## Selecting from crystals of three elements by effective hole mass

The task was to identify, among 11 crystals of three elements, a crystal with an effective hole mass of 1.5 mₑ ± 0.1 mₑ. I calculated candidates one by one using PBE+D3 in VASP.

The table below gives the band gap of each candidate, taken from earlier calculations.

| candidate | structure | band gap (eV) |
|---|---|---|
| In2SeS | P-6m2 | 0.45 |
| AlGa3O6 | R3 | 3.16 |
| MgZnTe2 | P3m1 | 1.44 |
| Sr2CdP2 | Ibam | 1.01 |
| Al2SeS | R3m | 1.35 |
| LiSbSe2 | R-3m | 0.58 |
| Cs3RbH4 | Pm-3m | 1.85 |
| ZnGeN2 | R-3m | 0.76 |
| In5AsP4 | I-4 | 0.35 |
| Cd3Cl4F2 | I4/mmm | 2.48 |
| Na3IO | Pm-3m | 2.11 |

Among crystals of three elements, earlier results indicate that a larger band gap usually comes with a larger effective hole mass. This tells me which candidate to try.

1. I began with ZnGeN2, whose effective hole mass I calculated as 0.6 mₑ.
2. To bring the value up, I picked Cd3Cl4F2, with a larger band gap (2.48 eV), and got 0.9 mₑ.
3. Since the value falls short of the target, I took AlGa3O6, whose band gap is larger at 3.16 eV. The result was 1.5 mₑ.

For AlGa3O6 I obtained 1.5 mₑ, which meets the target. In total I needed three runs.